## The maximum atomic spin moment of crystals of space group I4/mmm that contain nickel compared with a target value

Which of 11 crystals of space group I4/mmm that contain nickel has a maximum atomic spin moment of 2.52 μB, within 0.08 μB? The maximum atomic spin moment is calculated for one candidate at a time, with PBE in FLEUR. The crystal structures had been relaxed with PBEsol before these calculations. Listed below, for each candidate, is the density of states near the Fermi level as obtained in earlier calculations.

| candidate | DOS within 0.2 eV of the Fermi level (states/eV per atom) |
|---|---|
| Fe2CoNi | 1.1 |
| Ni | 1.3 |
| Ni2Pd | 1.6 |
| FeNi3 | 1.0 |
| CrNi3 | 0.9 |
| Ni2Pt | 1.5 |
| PrNi2B2C | 1.6 |
| CoNi2Cu2 | 1.3 |
| Fe2NiPt | 0.6 |
| Ni2Cu2Ir | 1.4 |
| FeNi2 | 0.8 |

A trend known from earlier results for crystals of space group I4/mmm that contain nickel was used: a higher density of states near the Fermi level mostly goes with a smaller maximum atomic spin moment. The first candidate is Ni2Pd, and its maximum atomic spin moment comes out as 0.76 μB. With the result too low, CrNi3 is taken next, as its density of states near the Fermi level of 0.9 states/eV per atom is lower. It gives 1.24 μB. A crystal with a lower density of states near the Fermi level is required, as the last value is too low. Fe2NiPt, whose density of states near the Fermi level is 0.6 states/eV per atom, yields 2.74 μB. With the result too high, FeNi2 is taken next, as its density of states near the Fermi level of 0.8 states/eV per atom is higher. It gives 2.56 μB. The target of 2.52 μB is matched within the tolerance by this crystal, and the search was closed after four runs.